The task in this exercise is to find the biaxial strain in its plane that brings the mean nearest-neighbour distance of TiPdMoSe6 (single layer) to 2.5317 Å, to within 0.0010 Å, using PBE as implemented in VASP 6.6.1. Calculations are available only at the following settings: -2.4, -1.2, 0, +1.2 and +2.4 %.

The first run, at 0 %, gives 2.5252 Å. Recall that stretching a crystal usually moves its atoms apart. The value so far being too low, the next run takes +2.4 %, and the result is 2.5358 Å. Next, a straight line through the two latest points suggests about +1.5 %. The nearest available choice, +1.2 %, yields 2.5310 Å. With 2.5310 Å at +1.2 %, the target is met. In total, three runs were needed.